For RuWO4 (Cmmm), the density should reach 8.876 g/cm³, within 0.020 g/cm³. The biaxial strain in the (010) plane needed is found with PBE in CP2K. Calculations are available only at -3, -2, -1 and 0 %.

At 0 %, the first run gives 8.734 g/cm³.

So far the result is too low, and stretching a crystal usually lowers its density. The search therefore continues with -2 %, giving 9.021 g/cm³.

A linear estimate from the last two runs puts the target near -1.0 %. The closest available setting is -1 %, which gives 8.874 g/cm³.

This meets the target of 8.876 g/cm³ within the tolerance after three runs.

Below, each run appears in the order in which it was made.

```
strain (%)  density (g/cm³)
0                     8.734
-2                    9.021
-1                    8.874
```